## What biaxial strain in the (11-20) plane gives Si2GeSn (P3m1) the wanted mean nearest-neighbour distance

Aim of these runs: find the biaxial strain in the (11-20) plane at which the mean nearest-neighbour distance of Si2GeSn (P3m1) comes to 2.5137 Å within 0.0010 Å. Method: SevenNet-l3i5, program: SevenNet. Runs are possible at 0, +0.8, +1.6 and +2.4 % only, so I have to work with those points.

At 0 % the first run gives 2.4933 Å.

The value so far is too low. Since stretching a crystal usually moves its atoms apart, I moved to +1.6 %, which gives 2.5072 Å.

From a straight line through the last two runs the target should lie at about +2.35 %. At +2.4 %, the closest I can use, I get 2.5141 Å.

That is inside the tolerance, and I need no further runs.